The share of In replaced by Al is sought at which GaIn3AsN3 (Amm2) has a lattice parameter b of 6.951 Å within 0.020 Å. Each run is a PBEsol calculation in VASP. Runs can be performed at 0, 16.7, 66.7, 83.3 and 100 % and at no other setting.

First run: 100 %, with 6.829 Å. With the first run at an extreme setting giving too low a value, the search can continue on one side only. It continues with 83.3 %, which gives 6.954 Å. The result is within the tolerance, so the search stops here, after two runs.